The target is a volume per atom of 24.56 Å³ (within 0.07 Å³) for BaSi2 (CdI2 type). Calculations with PBE in VASP 6.6.1 locate the required biaxial strain in the (0001) plane. We considered exclusively the values -4.5, -3, -1.5 and 0 %.

Starting from 0 %, the result is 25.54 Å³. Physical reasoning sets the next step: stretching a crystal usually gives it more volume. As the value is too high, the search continues at −1.5 % and obtains 25.04 Å³. The linear estimate from the last two runs is about −2.9 %. At −3 %, nearest to it, the result is 24.58 Å³. The result agrees with the target of 24.56 Å³ within the tolerance, and the search is complete.